We search 12 crystals of space group R3 that contain sulfur for a maximum zone-centre phonon frequency without LO shift of 425 cm⁻¹, within 4 cm⁻¹. Each candidate is calculated in turn with PET-OMat-S in UPET. The bulk modulus of each candidate is known from earlier calculations. The values are listed below.

| candidate | bulk modulus (GPa) |
|---|---|
| MgTiIn2S6 | 70.2 |
| Al3GaS6 | 92.2 |
| Mg2ZrSnS6 | 67.4 |
| TiNiBi2S6 | 55.8 |
| MgTiBi2S6 | 53.2 |
| Mg2ZrVS6 | 71.2 |
| NbCr2AlS6 | 73.1 |
| Ca2NbAlS6 | 43.5 |
| Mg2NbAlS6 | 50.5 |
| Ni3SO6 | 157.5 |
| MgTiSb2S6 | 38.8 |
| Mg2ZrHfS6 | 72.5 |

In earlier results for crystals of space group R3 that contain sulfur, the bulk modulus and the maximum zone-centre phonon frequency without LO shift mostly rise together. A higher bulk modulus thus points to a higher maximum zone-centre phonon frequency without LO shift. This guides the choice. The first candidate is Mg2ZrSnS6. Its maximum zone-centre phonon frequency without LO shift comes out at 333 cm⁻¹. The result is too low. We turn to a higher bulk modulus and choose Al3GaS6 (92.2 GPa). It yields 382 cm⁻¹. Since the result is too low, Ni3SO6 comes next. Its bulk modulus of 157.5 GPa is higher. The calculation gives 704 cm⁻¹. No crystal was found. The window for the bulk modulus was 92.2 GPa to 157.5 GPa. This window follows from the data and from the rule behind the search. None of the untried candidates falls inside it. The closest result was 382 cm⁻¹, for Al3GaS6.